Tuning the maximum zone-centre phonon frequency without LO shift of BN (wurtzite) by biaxial strain in the (0001) plane

The target is a maximum zone-centre phonon frequency without LO shift of 1045 cm⁻¹ for BN (wurtzite), with a tolerance of 3 cm⁻¹. The setting varied is biaxial strain in the (0001) plane, and each point is calculated with GFN1-xTB in tblite 0.8.0. Only -2.25, -1.5, -0.75 and 0 % can be used as settings for the runs.

The first run, at 0 %, gives 1034 cm⁻¹. Since the first run, at the extreme setting, came out too low, the search can only move in one direction. -1.5 % comes next and gives 1068 cm⁻¹.

A straight line through the two latest results crosses the target at roughly -0.49 %. With -0.75 % as the nearest available setting, the run gives 1047 cm⁻¹. This meets the target within the tolerance, which ends the search.